The biaxial strain in the (001) plane is to be found at which Hf2TiSiO8 (I-4m2) has a volume per atom of 11.81 Å³, within 0.02 Å³. Calculations are done with PET-OMat-S+D3(BJ) in UPET 0.3.1. Calculations are possible at -1, 0, +1 and +2 % and at no other setting.

The first run is made at 0 %. Result: 11.49 Å³.

So far the result is too low. It is known that stretching a crystal usually gives it more volume. The next setting was therefore +1 %, which gave 11.65 Å³.

A straight line through the last two runs reaches the target at about +2.0 %. The nearest available setting, +2 %, gives 11.81 Å³.

This result lies within the tolerance, so no further runs are needed. Total: three runs.

The runs are collected in the following table, in the order in which they were carried out.

```
strain (%),volume per atom (Å³)
0,11.49
1,11.65
2,11.81
```